PBE calculations in VASP 6.6.1 locate the biaxial strain in the (0001) plane that gives AlBi3O6 (R3) a strain normal to the plane of −1.7 %, within 0.4 %. We can run calculations only at -3, -1.5, +1.5 and +3 %.

The search begins at +3 %, which gives −3.1 %.

The current result is too low, and a crystal that is stretched in a plane usually gets thinner across it. The search therefore tries +1.5 % next and obtains −1.7 %. That meets the target of −1.7 % within the tolerance, and the search stops.